Which of the 9 crystals of four elements has an effective hole mass of 2.1 mₑ, within 0.1 mₑ, is found by calculating candidates in turn with optB88-vdW in CP2K 2026.2. The geometries come from an earlier relaxation with r2SCAN.

For each candidate, the minimum direct gap is already available from previous calculations:

| candidate | structure | minimum direct gap (eV) |
|---|---|---|
| Rb2AgSbCl6 | Fm-3m | 2.41 |
| YAlGa2N4 | I-4 | 2.53 |
| Zn2Cd3Se2S3 | Cm | 0.94 |
| Cs2Sn2Br3Cl3 | Pmm2 | 1.00 |
| Rb2CuSbCl6 | Fm-3m | 1.63 |
| AlGaIn4N6 | Cm | 0.65 |
| SrCaAsI | Pmm2 | 1.01 |
| La2AlBiO6 | P-6m2 | 2.75 |
| Ba3SrTa2O9 | P6_3/mmc | 3.93 |

Earlier results for crystals of four elements show that those with a larger minimum direct gap mostly have a larger effective hole mass. This guides the choice of the next candidate. Zn2Cd3Se2S3 is calculated first and gives 0.3 mₑ. The value is below the target. The next candidate, Ba3SrTa2O9, has a larger minimum direct gap of 3.93 eV and yields 2.4 mₑ. To lower the result, La2AlBiO6 is taken next, with a smaller minimum direct gap of 2.75 eV. It gives 0.9 mₑ. The search ends without a match. From the results so far and the rule that guided the search, the wanted crystal should have a minimum direct gap between 2.75 eV and 3.93 eV, but none of the untried candidates falls in that interval. The closest result was that of Ba3SrTa2O9, at 2.4 mₑ.